The pressure at which the density of Pb6TeSe2S3 (P4/mmm) comes to 8.197 g/cm³, within 0.010 g/cm³, is sought. Calculations were performed with PBEsol in GPAW. No settings other than 0, 0.5, 1 and 2 GPa were considered in the calculations.

The search is started at 0 GPa, where 8.055 g/cm³ is obtained. The next run used 1 GPa, which gave 8.199 g/cm³. This setting was chosen on the side indicated by physics, since pressure raises the density and the preceding value was too low. The deviation from the target is within the tolerance. The search was therefore closed.